# Matching a required minimum direct gap within a set of crystals that contain cadmium

This record covers a search among 12 crystals that contain cadmium for a minimum direct gap of 1.02 eV within 0.06 eV. The minimum direct gap of each candidate was calculated individually, using r2SCAN+D3(BJ) in VASP 6.6.1. The geometries used were taken from prior relaxations with PBE. The table below gives the known mean atomic mass for every candidate.

```
candidate	structure	mean atomic mass (u)
Cd2SeS	P3m1	84
BaCdSbF	P4/nmm	98
Cd4PbSe5	Imm2	105
Mg2Cd2HgSe5	P3m1	87
Zn5CdSe3S3	P3m1	64
ZnCdSe2	Pmc2_1	84
MgZnCdS3	P3m1	50
MgCd4Se5	R3m	87
CdSO4	Pmn2_1	35
ZnIn4CdO8	F-43m	55
Cd6HgTe7	R3m	126
MgZn3Cd2O6	Cm	45
```

Earlier results for crystals that contain cadmium showed that those with a higher mean atomic mass mostly had a smaller minimum direct gap. This trend was used to choose the next candidate. The search started with Cd6HgTe7, which gave 0.60 eV. To bring the value up, a lower mean atomic mass was needed. BaCdSbF, at 98 u, was calculated and returned 0.57 eV. For BaCdSbF, the value went the wrong way despite the mean atomic mass. Other factors evidently played a part, and the search went on. Since the value fell short of the target, Cd2SeS was chosen for its lower mean atomic mass of 84 u. The result was 1.05 eV. This crystal fulfilled the target, 1.02 eV, and the search ended after three runs.